The target is a mean nearest-neighbour distance of 2.6858 Å for AlW3Mo4 (P2), within 0.0005 Å. The setting to vary is the shear strain between [010] and [100]. Each run uses PBEsol in VASP 6.6.1. We can run the calculation at 0, +1.2, +2.4 and +3.6 % only.

Start at 0 %. The result is 2.6868 Å. The first value was too high, and it came from an end setting. Only one direction is open. The next run uses +1.2 % and gives 2.6841 Å. No setting meets the target. The settings 0 % and +1.2 % are neighbours, and 2.6858 Å lies between their results. Neither is close enough. The nearest is 0 %, which gives 2.6868 Å. Linear interpolation puts the target at about +0.4 %.